The following question is considered: at which share of Si replaced by Sn is a density of 2.76 g/cm³ obtained for SiO2 (Fd-3m), within 0.04 g/cm³? It is answered by calculations with rigid-ion Morse in LAMMPS. The settings open to calculation are restricted to 0, 25, 50, 75 and 100 %.

The starting point is 0 %, for which 1.96 g/cm³ is found. A value that is too low was obtained in the first run, which used the end point of the range of settings. The remaining settings all lie on one side of it, and 50 % is taken next. It gives 2.59 g/cm³. A straight line drawn through the last two points meets the target at about 63 %. The next run is carried out at the nearest available setting, 75 %, with the result 2.77 g/cm³. The target is thus met at 75 %, with 2.77 g/cm³, after three runs.